A value of the pressure is sought for which HfFe2 (P6_3/mmc) has a density of 12.002 g/cm³, within 0.050 g/cm³. The density is calculated with PBE using VASP 6.6.1. Only the settings 0, 5, 10 and 15 GPa can be used for runs.

At 15 GPa, a value of 12.323 g/cm³ is obtained. The current value being too high, the next setting is taken on the side indicated by the fact that pressure raises the density. At 5 GPa, 11.717 g/cm³ is found. A linear estimate from the last two results places the target near 9.7 GPa. The closest setting available is 10 GPa, which yields 12.035 g/cm³. The tolerance is met, and no further runs are needed. In all, three runs were made.

The runs described above are listed below in the order in which they were carried out.

```
pressure (GPa)  density (g/cm³)
15                       12.323
5                        11.717
10                       12.035
```